Out of 11 crystals that contain lanthanum, one is sought whose maximum zone-centre phonon frequency without LO shift equals 212 cm⁻¹ within 20 cm⁻¹. The maximum zone-centre phonon frequency without LO shift is computed candidate by candidate with PET-OMat-S in UPET 0.3.1.

For each candidate, earlier calculations provide the volume per atom. They are summarised below.

| candidate | volume per atom (Å³) |
|---|---|
| LaY (R-3m) | 34.5 |
| La3In (Cu3Au type) | 32.6 |
| LaRhSn3 (I4mm) | 25.6 |
| La2ScAlSe6 (Fm-3m) | 25.4 |
| La3Sc3Tl2C2 (P-4m2) | 23.8 |
| LaTiSO2 (P4/mmm) | 15.4 |
| LaSi2 (P4_132) | 22.2 |
| La2CuPdSi4 (Amm2) | 19.5 |
| LaYRh6Sn4 (P6/mmm) | 20.1 |
| La2FeO4 (I4/mmm) | 13.9 |
| LaSb (rock salt) | 35.1 |

In crystals that contain lanthanum, the maximum zone-centre phonon frequency without LO shift and the volume per atom have mostly varied in opposite directions in earlier results. The search relies on this tendency when choosing candidates. The first candidate is LaSb. Its maximum zone-centre phonon frequency without LO shift comes out as 108 cm⁻¹. The target lies above this value. The next crystal should have a smaller volume per atom, and La3In, at 32.6 Å³, is chosen. Its result is 97 cm⁻¹. The result for La3In moved away from the target, against the rule of thumb. The volume per atom is therefore not all that counts. The search goes on. Since the result is too low, a candidate with a smaller volume per atom is chosen. LaRhSn3 has a volume per atom of 25.6 Å³ and gives 223 cm⁻¹. This crystal is therefore the one sought, and the search ends.